Calculations with PBE, performed in VASP 6.6.1, are used to locate the biaxial strain in the (001) plane at which NiPtRu2 (P4mm) has a density of 14.110 g/cm³, within 0.030 g/cm³. Within this study, a crystal can be computed at -2.4, -1.2, 0, +1.2 and +2.4 % only.

The search begins at +1.2 %, where the result is 13.796 g/cm³. It is well established that stretching a crystal usually lowers its density. As the current result was too low, the setting 0 % was the sensible next choice, and it returned 13.947 g/cm³. A linear estimate from the two most recent results points to roughly -1.3 %. The closest setting that can be used is -1.2 %, and it yields 14.111 g/cm³. That is close enough to the target of 14.110 g/cm³, so the search stops after three runs.

Taken together, the runs described above are set out in the table that follows, in chronological order.

| strain (%) | density (g/cm³) |
|---|---|
| 1.2 | 13.796 |
| 0 | 13.947 |
| -1.2 | 14.111 |